We want to know at which pressure the lattice parameter a of ZrC (rock salt) comes to 4.710 Å, allowing 0.002 Å either way. PBE calculations in VASP will tell us. The settings you can choose from are 0, 2, 4 and 6 GPa, and nothing in between can be run.

Starting at 4 GPa, we obtain 4.683 Å.

We move to 2 GPa, since the value so far is too low and pressure usually shortens the lattice parameters. This run gives 4.697 Å.

Fitting a straight line through the last two runs gives about 0.1 GPa for the target. The next run is therefore at 0 GPa, the nearest available setting, and gives 4.711 Å.

The result is within the tolerance, and the search is finished after three runs.